La3Sc2N5 (C2/m): the pressure is sought at which the lattice parameter a equals 11.7128 Å within 0.0070 Å. Runs use MACE-MPA-0+D3(BJ) in MACE. The available settings are limited to 0, 1.5, 3 and 6 GPa.

At 0 GPa the result is 11.7863 Å. The value is too high. Since pressure usually shortens the lattice parameters, the next setting is 1.5 GPa, which gives 11.7512 Å. The last two runs, joined by a straight line, put the target near 3.1 GPa. The run at 3 GPa, the closest setting available, gives 11.7175 Å. The result lies within tolerance. Total: three runs.